Among 10 crystals of space group Pm-3m, a crystal is sought whose density is 1.4 g/cm³ ± 0.3 g/cm³. Candidates are calculated one by one with revPBE in VASP.

The following table gives the known mean atomic mass of all candidates.

```
candidate,mean atomic mass (u)
Zr,91
Y,89
Mg,24
Bi,209
Mo,96
Te,128
V,51
Ca3AsP,45
Sc,45
Tl,204
```

Rule from earlier results, limited to crystals of space group Pm-3m: a higher mean atomic mass mostly goes with a higher density. This rule guides the choice.

Starting with Tl, the calculated density is 9.4 g/cm³. The value is above the target, which calls for a lower mean atomic mass. Mg, at 24 u, gives 1.4 g/cm³. The tolerance is met, and this crystal is the one looked for. The search took two runs.